### Search among films that contain cadmium for a crystal with a given work function

I want to find, among 11 films that contain cadmium, one with a work function of 3.86 eV, within 0.04 eV. I compute the candidates one after another with PBE in the unnamed code. The table below lists the mean nearest-neighbour distance of each candidate, taken from earlier calculations.

```
candidate        crystal structure                     film  mean nearest-neighbour distance (Å)
CdAu3Sn2(10-10)                  –  12 Å, Cd at the surface                                 2.82
Hf4CdPt(100)                     –  12 Å, Hf at the surface                                 2.83
MgCdO2(10-10)                 R-3m                    4.5 Å                                 2.02
Hf2Cd(001)                  I4/mmm                   13.7 Å                                 3.07
ZnCd3O4(010)                  C2/m                    8.2 Å                                 2.15
Hf3TaCdPt(100)                   –  12 Å, Ta at the surface                                 2.79
Hf4CdPd(100)                  C2/m                    5.9 Å                                 2.90
Mn3CdTe4(10-10)              P-3m1                   11.0 Å                                 2.83
Cd2Ni3Sn2(001)                C2/m                   14.7 Å                                 2.57
Cd3TeS2(11-20)               P-3m1                    6.0 Å                                 2.75
ZrHf3CdPt(100)                   –  12 Å, Zr at the surface                                 2.88
```

I guide the choice by a trend seen in earlier results for films that contain cadmium: those with a larger mean nearest-neighbour distance mostly have a smaller work function. I begin with Hf4CdPt(100) and obtain a work function of 4.16 eV. Too high. The next candidate has a larger mean nearest-neighbour distance: Hf4CdPd(100) (2.90 Å). The result is 3.83 eV. This is the crystal sought. The search is complete.